## NbInC2 (P6_3mc): setting the volume per atom by biaxial strain in the (0001) plane

The question is which biaxial strain in the (0001) plane brings the volume per atom of NbInC2 (P6_3mc) to 14.39 Å³, within 0.03 Å³. Calculations with PBEsol in VASP answer it. The set of possible settings is limited to -4.5, -3, -1.5 and 0 %.

Starting at 0 % yields 15.06 Å³. The value so far is too high. It is known that stretching a crystal usually gives it more volume. This points to −3 %. The run there gave 14.62 Å³. A straight line through the last two runs reaches the target near −4.6 %. The nearest available setting is −4.5 %. It gives 14.38 Å³. This matches the target within the tolerance. The search ends here.